Goal: a minimum direct gap of 3.268 eV (within 0.007 eV) for La2ScGaO6 (Fm-3m), reached by changing the pressure. Calculations were done with vdW-DF-C09 in SIESTA 5.4.2. We did not relax the structures again. They had been relaxed earlier with PBEsol. Runs were only possible at 0, 5, 10, 15 and 20 GPa.

We started at 0 GPa, which gave 3.132 eV.

After the first run at the end of the range gave too low a value, the only settings left were on one side of it. We ran 10 GPa next. The result was 3.217 eV.

Following a straight line through the last two points, the target should be reached near 16.0 GPa. We used 15 GPa, the nearest available setting, and obtained 3.253 eV.

Still short of the target, though moving the right way. We went on to 20 GPa, which gave 3.288 eV.

Results for 15 GPa and 20 GPa, two neighbouring settings, enclosed the target of 3.268 eV. Both lay outside the tolerance, so the search stopped without a match. Of the two, 15 GPa was closer with 3.253 eV, and a linear estimate put the target at about 17.1 GPa.

The table below lists every run in the order it was carried out.

| pressure (GPa) | minimum direct gap (eV) |
|---|---|
| 0 | 3.132 |
| 10 | 3.217 |
| 15 | 3.253 |
| 20 | 3.288 |